A search over pressure for the wanted lattice parameter c of TaSbO5 (I4mm)

The goal is a lattice parameter c of 8.226 Å for TaSbO5 (I4mm), within 0.070 Å. We look for the pressure that gives it. The runs use PBEsol in CP2K. The catch is that runs exist for 0, 5, 10, 15 and 20 GPa and for nothing in between.

The first run is at 0 GPa. It gives 9.295 Å. The value came out too high. What we know is that pressure usually shortens the lattice parameters. So 5 GPa is the sensible next step. It gives 8.985 Å. Draw a straight line through the last two runs. It hits the target at about 17.2 GPa. The nearest setting we can use is 15 GPa, and it gives 8.263 Å. This is close enough to 8.226 Å. We are done, after three runs.